This search covers 12 crystals of three elements. The target is an effective hole mass of 1.9 mₑ, within 0.1 mₑ. PBEsol calculations in VASP are run for one candidate at a time.

Earlier calculations give the minimum direct gap for every candidate. The following table lists them.

```json
[
  {"candidate": "NaReO4", "structure": "I4_1/a", "minimum direct gap (eV)": 3.5},
  {"candidate": "Cu7AuO4", "structure": "P2/m", "minimum direct gap (eV)": 0.4},
  {"candidate": "Al3GaSb4", "structure": "Cc", "minimum direct gap (eV)": 0.7},
  {"candidate": "Ge3SnO7", "structure": "C2", "minimum direct gap (eV)": 2.0},
  {"candidate": "Zr3SiO8", "structure": "Immm", "minimum direct gap (eV)": 2.5},
  {"candidate": "Ga5InP6", "structure": "R3", "minimum direct gap (eV)": 1.2},
  {"candidate": "NaCuO", "structure": "I4/mmm", "minimum direct gap (eV)": 1.4},
  {"candidate": "Al5Ga2N7", "structure": "R3m", "minimum direct gap (eV)": 3.0},
  {"candidate": "MgSiS3", "structure": "R-3", "minimum direct gap (eV)": 1.8},
  {"candidate": "Al5InP6", "structure": "Cm", "minimum direct gap (eV)": 1.7},
  {"candidate": "Cd5Te3Se2", "structure": "Cm", "minimum direct gap (eV)": 0.4},
  {"candidate": "SrWSe4", "structure": "I4_1/a", "minimum direct gap (eV)": 0.6}
]
```

The choice of candidates follows a trend seen in earlier results for crystals of three elements. In these, a larger minimum direct gap usually comes with a larger effective hole mass.

First, NaReO4 is calculated. The result is 3.1 mₑ. Too high, so we move to a smaller minimum direct gap. The candidate is Ge3SnO7, at 2.0 eV. The calculation yields 1.9 mₑ. This matches the target of 1.9 mₑ within the tolerance. It is the crystal that was sought.